## Finding a target minimum direct gap among crystals that contain oxygen

To find a crystal with a minimum direct gap of 3.221 eV, within 0.060 eV, candidates from a set of 10 crystals that contain oxygen are calculated one by one. The calculations use PBEsol in Quantum ESPRESSO.

The table below lists the formation energy of each candidate, taken from earlier calculations.

| candidate | structure | formation energy (eV/atom) |
|---|---|---|
| La2MgTiO6 | P2_1/c | -3.3701 |
| Li2NbPO6 | R3 | -2.3495 |
| Sr2ZrTiO6 | Pmm2 | -3.2952 |
| ZrTiPb2O6 | Cm | -2.4721 |
| La3ScO6 | P3m1 | -3.4200 |
| Na3In2CoO6 | C2/m | -1.5549 |
| Ca2TeSeO6 | Pm | -1.8915 |
| ZrHfSn2O8 | P422 | -2.6009 |
| LiNb2HO6 | R3 | -2.2562 |
| Sr2TiSnO6 | Pmm2 | -2.7714 |

Within crystals that contain oxygen, previous results show an opposite trend between the two properties: as the formation energy increases, the minimum direct gap mostly decreases. The next candidate is chosen with this in mind.

1. For the first candidate, ZrHfSn2O8, the calculation gives 2.958 eV.
2. That is below the target. The next candidate therefore has a lower formation energy: Sr2ZrTiO6, at -3.2952 eV/atom, which gives 2.887 eV.
3. Sr2ZrTiO6 did not follow the rule of thumb: its result lies further from the target. The formation energy is therefore not all that matters. The search goes on. To bring the result up, the search picks a crystal with a lower formation energy: La3ScO6 (-3.4200 eV/atom). It gives 3.476 eV.
4. Drawing a straight line through the last two points gives a formation energy of roughly -3.3660 eV/atom for the target, and the nearest remaining candidate, La2MgTiO6 (-3.3701 eV/atom), yields 3.266 eV.

With 3.266 eV, La2MgTiO6 reaches the target of 3.221 eV after four runs.